# Selecting from crystals that contain aluminium by effective electron mass

Which of 11 crystals that contain aluminium has an effective electron mass of 0.767 mₑ, to within 0.030 mₑ? We calculate the effective electron mass with PBE in VASP 6.6.1, one candidate at a time.

For each candidate, the table lists the band gap from earlier calculations.

| candidate | band gap (eV) |
|---|---|
| AlAgSeS (Cc) | 1.456 |
| AlB2N3 (Cmc2_1) | 4.232 |
| AlB3N4 (R3m) | 2.922 |
| Al5GaInAs7 (Cm) | 1.048 |
| Al4C3 (R-3m) | 1.319 |
| AlGa7As5P3 (Cm) | 0.743 |
| Al4GaIn2As6P (Cm) | 0.885 |
| LuAlSe3 (C2/m) | 1.246 |
| AlGaInP3 (Imm2) | 1.358 |
| YAlIn2N4 (P3m1) | 0.743 |
| BaZrAl2O6 (Imm2) | 3.309 |

Among crystals that contain aluminium, a larger band gap has mostly gone together with a larger effective electron mass in earlier results, and this guides our choice. We begin with Al4C3, for which the calculation gives 0.347 mₑ. We fall short of the target, so the next candidate is AlB3N4, with a larger band gap of 2.922 eV. Its result is 0.464 mₑ. The result is below the target. We therefore try BaZrAl2O6, with a larger band gap of 3.309 eV, and obtain 1.553 mₑ. After three runs, the search ends without a match. Taken together, the results so far and the rule that guided the search place the wanted crystal at a band gap between 2.922 eV and 3.309 eV, yet none of the untried candidates falls in that range. The closest result was that of AlB3N4, at 0.464 mₑ.